Here the task is to find the pressure that brings the volume per atom of Ta3SbO10 (P4mm) to 17.71 Å³, with a tolerance of 0.06 Å³. The runs are done with PET-MAD-S 1.6 in UPET 0.3.1. For this question I work with the settings 0, 3, 6 and 9 GPa only, because those are the ones at which a run can be done.

My first calculation is at 0 GPa. It gives 18.52 Å³. The value so far is too high. Since pressure lowers the volume per atom, I move to 3 GPa, which gives 18.11 Å³.

A linear estimate based on the last two runs points to about 5.9 GPa. At 6 GPa, the nearest available setting, the result is 17.73 Å³. This is close enough to the target of 17.71 Å³, and the search ends after three runs.

For reference, here are all of these runs in the order I carried them out.

```
pressure (GPa),volume per atom (Å³)
0,18.52
3,18.11
6,17.73
```